Using the unnamed code with r2SCAN+D3(BJ), we go through 13 selenium-doped crystals, one at a time, to find a maximum gap near the Fermi level of 1.047 eV within 0.070 eV. For each candidate, the change in volume per atom is known from earlier calculations and appears below.

| candidate | crystal structure | defect | change in volume (%) |
|---|---|---|---|
| Ti4Bi2O11 | C2/m | Se-doped, cell of 34 atoms | 6.453 |
| SrSiO3 | cubic perovskite | Se-doped, cell of 40 atoms | 10.583 |
| LiTaO3 | R3c | Se-doped, cell of 40 atoms | 3.274 |
| Mo2SBr2 | Cmcm | Se-doped, cell of 30 atoms | -1.671 |
| Li7TaO6 | R3 | Se-doped, cell of 56 atoms | 4.365 |
| HfS2 | CdI2 type | Se-doped, cell of 27 atoms | 0.819 |
| GeN2 | Pa-3 | Se-doped, cell of 24 atoms | 10.728 |
| AgBC4N4 | P-43m | Se-doped, cell of 40 atoms | -1.198 |
| SbI3Cl8 | P-1 | Se-doped, cell of 36 atoms | 0.921 |
| HfNb3O6 | R-3 | Se-doped, cell of 40 atoms | 2.328 |
| Al4Bi2O9 | Pbam | Se-doped, cell of 30 atoms | 5.552 |
| NbGaO4 | C2/m | Se-doped, cell of 36 atoms | 3.671 |
| Sc2S3 | Fddd | Se-doped, cell of 40 atoms | 0.565 |

Among selenium-doped crystals, a larger change in volume per atom has mostly gone with a larger maximum gap near the Fermi level in earlier results, which helps us decide what to try.

The first candidate is Se-doped NbGaO4, with a maximum gap near the Fermi level of 2.293 eV.

Too high. We move to Se-doped Mo2SBr2, whose change in volume per atom is smaller at -1.671 %, and get 1.040 eV.

This crystal is the one we were looking for, and the search stops here.